The share of P replaced by N at which the entropy at 298 K of AlP (zinc blende) attains 10.64 J/(K·mol of atoms), to within 0.50 J/(K·mol of atoms), is to be determined. For this purpose, calculations are carried out with PET-OMAD-S using UPET. The settings open to calculation are restricted to 0, 25, 50, 75 and 100 %.

A value of 13.93 J/(K·mol of atoms) results from the first run, at 75 %. The value obtained is too high. To establish which way to go, a further run is carried out at 25 %, which yields 19.00 J/(K·mol of atoms). The last step went in the wrong direction, so the next run is made at 100 %, on the other side. It gives 10.57 J/(K·mol of atoms). This value lies within the tolerance of the target, so the search is concluded after three runs. By interpolation between the calculated points, exactly 10.64 J/(K·mol of atoms) would be obtained at about 99.5 %.